### Ionisation energy of films that contain silicon: screening for a target value

Which of 16 films that contain silicon has an ionisation energy of 6.2 eV, within 0.2 eV? The ionisation energy is calculated with PBE0@PBE in GPAW, one candidate at a time. Relaxation of the structures had been done with r2SCAN in advance. From earlier calculations, the band gap is available for every candidate. These values are tabulated below.

```
candidate       crystal structure             film  band gap (eV)
Si5Ge(100)                   Imm2  3.9 Å, H-capped            3.6
SiC(110)              zinc blende  4.6 Å, H-capped            4.4
ZnSi2SnO6(001)               C2/c            5.1 Å            6.0
SiO2(110)                   I-42d            8.8 Å            6.4
SiGe(100)                    Ama2  3.9 Å, H-capped            3.5
ZrSiC2(10-10)              P6_3mc           14.2 Å            1.3
Si3Sn(110)                   C2/m  7.7 Å, H-capped            2.9
LiSi2N3(110)               Cmc2_1           13.8 Å            5.8
HfSiO4(110)              I4_1/amd            7.0 Å            6.9
SnSiO4(010)              P2_12_12            4.9 Å            5.6
Al2SiGeO7(010)                 Cm            7.8 Å            5.6
Si2Sn(100)                  I-4m2  8.2 Å, H-capped            2.1
HfSiC2(11-20)                 R3m            9.9 Å            2.2
Al2Si2O7(001)                C2/c            8.8 Å            7.2
ZrSiO4(110)              I4_1/amd            7.0 Å            7.0
Li2SiO3(110)               Cmc2_1            9.3 Å            6.5
```

Earlier results for films that contain silicon show that those with a larger band gap mostly have a higher ionisation energy. This trend, which holds for films that contain silicon, was used to guide the choice. The first candidate is Al2SiGeO7(010). Its ionisation energy comes out as 9.1 eV. The value exceeds the target. A smaller band gap is chosen, that of Si3Sn(110) (2.9 eV), giving 5.6 eV. The target corresponds, by a straight line through the two latest results, to a band gap of about 3.4 eV. SiGe(100) is closest at 3.5 eV. It gives 5.7 eV. The value falls short of the target. A larger band gap is chosen, that of Si5Ge(100) (3.6 eV), giving 5.8 eV. To raise the value, SiC(110) is calculated (band gap 4.4 eV, larger): 6.2 eV. This crystal is the one sought, and the search ends here.